### Finding the biaxial strain in the (110) plane that gives NiSi2 (fluorite) a chosen volume per atom

This section looks for the biaxial strain in the (110) plane at which NiSi2 (fluorite) has a volume per atom of 13.361 Å³. A deviation of 0.020 Å³ is allowed. The calculations use r2SCAN in the unnamed plane-wave code. We were limited to runs at 0, +0.75, +1.5 and +2.25 %.

The first run, at 0 %, gives 13.004 Å³. So far the result is too low. Since stretching a crystal usually gives it more volume, the next setting should be +0.75 %. The run with +0.75 % gives 13.125 Å³.

Following a straight line through the last two points, the target lies near +2.21 %. The next run is therefore at +2.25 %. It gives 13.367 Å³. This result is within the tolerance of the target. The search ends here.

The runs described so far are listed below. The first run is at the top.

| strain (%) | volume per atom (Å³) |
|---|---|
| 0 | 13.004 |
| 0.75 | 13.125 |
| 2.25 | 13.367 |